For YIn2N3 (C2/c), the density should reach 7.730 g/cm³, within 0.030 g/cm³. The biaxial strain in the (001) plane needed is found with PBEsol in VASP. Calculations are available only at -4.5, -3, -1.5 and 0 %.

The first result, at 0 %, is 7.576 g/cm³. The value so far is too low. Since stretching a crystal usually lowers its density, the next setting is −1.5 %, which gives 7.742 g/cm³. The result is within the tolerance, and no further run is needed.